### Share of Hf replaced by Ti needed for ZrHf3O8 (I-42m) to reach a target volume per atom

For ZrHf3O8 (I-42m), the share of Hf replaced by Ti was sought at which the volume per atom equalled 11.14 Å³ to within 0.03 Å³. All runs used PBE in CP2K 2026.2. Only the settings 0, 33.3, 66.7 and 100 % were available for runs.

The first run, at 66.7 %, gave 10.91 Å³.

This was too low. With only one run, the direction was not yet known, so a second run was made at 100 %. It gave 10.60 Å³.

A straight line through the last two runs reached the target at about 42 %. The nearest available setting was 33.3 %, which gave 11.13 Å³.

This satisfied the target value, 11.14 Å³, within the tolerance. The search was stopped after three runs.